**Finding the shear strain between [11-20] and [0001] that gives Si7SnC8 (P3m1) the wanted effective electron mass**

This memo describes a search for the shear strain between [11-20] and [0001] at which Si7SnC8 (P3m1) has an effective electron mass of 0.956 mₑ, within 0.005 mₑ. Each run is a calculation with GFN1-xTB in tblite. The available settings are limited to 0, +2.25, +4.5 and +6.75 %, and no runs are possible between or beyond them.

Starting at 0 %, the calculation gives 0.848 mₑ. The starting setting sat at the edge of what is available, and the value it produced is too low. That leaves only settings on one side. Running +2.25 % next gives 0.890 mₑ. A linear estimate from the last two runs puts the target at about +5.8 %. We run the nearest available setting, +6.75 %, and get 0.957 mₑ. This meets the tolerance, and no further runs are needed.